Which of 11 crystals of space group R3m had a volume per atom of 19.7 Å³, within 0.4 Å³? We calculated one candidate after another with SevenNet-l3i5 in SevenNet 0.13.0. The mean atomic mass was already known for each candidate and is listed below.

| candidate | mean atomic mass (u) |
|---|---|
| NiCu2Ag3Sb2 | 94 |
| BaSrZr2O6 | 50 |
| TiCrCoNiSb2 | 77 |
| Li2V3MnO8 | 25 |
| B5As4P | 38 |
| CoCuSi2As2 | 55 |
| AlGa2In2P5 | 55 |
| Al2Ga3As3P2 | 55 |
| Ga7As5N2 | 64 |
| GaBSbN | 54 |
| ZrSnTe3 | 119 |

We relied on a trend seen earlier for crystals of space group R3m, where those with a higher mean atomic mass mostly also had a larger volume per atom. For the first candidate, B5As4P, the volume per atom came out as 13.6 Å³. To bring the value up, we picked Ga7As5N2, with a higher mean atomic mass of 64 u, and obtained 20.0 Å³. That matched the target of 19.7 Å³, so the search stopped after two runs.